### Search for the strain along [010] under uniaxial stress at which Ge8Se7S (Cm) reaches a given minimum direct gap

Task: find the strain along [010] under uniaxial stress at which the minimum direct gap of Ge8Se7S (Cm) reaches 1.38 eV, within 0.01 eV. Each run calculates the minimum direct gap with HSE06@PBE in GPAW. All calculations use structures relaxed earlier with rev-vdW-DF2. Only the settings -2.25, -1.5, -0.75 and 0 % are available for runs.

At -0.75 %, the first calculation gives 1.46 eV. The value is too high. With only one run the direction is unknown, so the next run probes -2.25 % and gives 1.38 eV. The result lies within the tolerance of the target, and the search stops after two runs.